Finding the share of S replaced by Te that gives GeS2 (I-42d) the wanted lattice parameter c

The aim is to find the share of S replaced by Te at which GeS2 (I-42d) reaches a lattice parameter c of 9.072 Å, to within 0.010 Å. We use PBEsol calculations, run in the unnamed plane-wave code. Calculations are only available at the following settings: 0, 3.12, 5 and 12.5 %.

To begin with, we calculate at 12.5 % and get 9.222 Å.
A first run at the outermost setting gave a value that was too high. The only way to go from there is toward the other end, so we tried 3.12 % next and got 9.038 Å.
A linear estimate based on the last two runs gives about 4.9 %. The closest available choice is 5 %, which yields 9.069 Å.
That falls within the tolerance, which finishes the search after three runs.